I look for the strain along [0001] under uniaxial stress at which the transverse strain of MgFeO3 (R-3) comes to -0.24 %, within 0.05 %, using PBEsol in Quantum ESPRESSO. I could only run the calculations at -2, -1, +1 and +2 %.

The run at -2 % comes first and gives 0.51 %. So far the result is too high, and a crystal that is stretched in one direction usually shrinks across it. I therefore tried +1 % next and got -0.24 %. That is close enough to the target of -0.24 %, and the search ends here.